# Determination of the share of C replaced by N at which TiC (rock salt) attains a specified heat capacity at 300 K

For TiC (rock salt), the share of C replaced by N is to be found at which the heat capacity at 300 K equals 18.34 J/(K·mol of atoms) within 0.10 J/(K·mol of atoms). Runs are made with PBEsol in VASP 6.6.1. Only the settings 0, 25, 50, 75 and 100 % can be used for runs.

The first run, at 75 %, gives 18.14 J/(K·mol of atoms). Too low a value is obtained, and with one run alone the direction cannot be judged. A second run at 50 % gives 17.84 J/(K·mol of atoms). A straight line through the last two runs reaches the target at about 92 %. The nearest available setting, 100 %, gives 18.64 J/(K·mol of atoms). No available setting gives a result within the tolerance. The target of 18.34 J/(K·mol of atoms) lies between the results for 75 % and 100 %, which are neighbouring settings, but neither result is close enough. The closest is obtained at 75 %, with 18.14 J/(K·mol of atoms). A straight line between the two results reaches the target at about 85 %.